**Finding the thickness of a film with (110) faces that gives TiAlRu2 (Heusler) a chosen mean nearest-neighbour distance**

At what thickness of a film with (110) faces does the mean nearest-neighbour distance of TiAlRu2 (Heusler) come to 2.565 Å, give or take 0.004 Å? This search answers the question with PBEsol calculations run in the unnamed plane-wave code. Runs are available at 4.3, 8.5, 12.8 and 17 Å and at no other settings.

The search opens with a run at 4.3 Å, which gives 2.471 Å. With the starting setting at the edge of what is available and its result below the target, the search can only proceed in one direction. It moves to 8.5 Å, where the calculation returns 2.532 Å.

The last step did not go far enough, although its direction was right. A run further along, at 12.8 Å, yields 2.556 Å. The result moved the right way but is still short of the target, so we go on to 17 Å, which gives 2.566 Å. The result is close enough to the target of 2.565 Å, and no further runs are needed.